Problem: at which biaxial strain in the (001) plane does the volume per atom of GeO2 (rutile) reach 9.902 Å³, within 0.010 Å³? Calculations with PET-OMat-S in UPET answer this. Runs can be done only at 0, +0.5, +1 and +1.5 %.

The first run, at +0.5 %, gives 9.829 Å³.

Here the value is too low. It is known that stretching a crystal usually gives it more volume, so +1.5 % is chosen next. The run gives 9.970 Å³.

By a linear estimate from the last two runs, the target lies near +1.02 %. The closest setting available, +1 %, gives 9.899 Å³.

The search therefore ends here, after three runs, with a result close enough to 9.902 Å³.